The volume per atom of NiRuSi2 (P2_1) as a function of biaxial strain in the (001) plane, with a search for a target value

Using PBEsol in VASP, I searched for the biaxial strain in the (001) plane that gives NiRuSi2 (P2_1) a volume per atom of 11.701 Å³, within 0.030 Å³. The available settings are -2, -1, 0, +1 and +2 %, and I have no runs between them.

Starting at 0 %, I get 11.960 Å³.

Because stretching a crystal usually gives it more volume and the current value is too high, the next setting to try is -2 %. It gives 11.713 Å³. With this, the search is done. The result is within the tolerance, and it took two runs.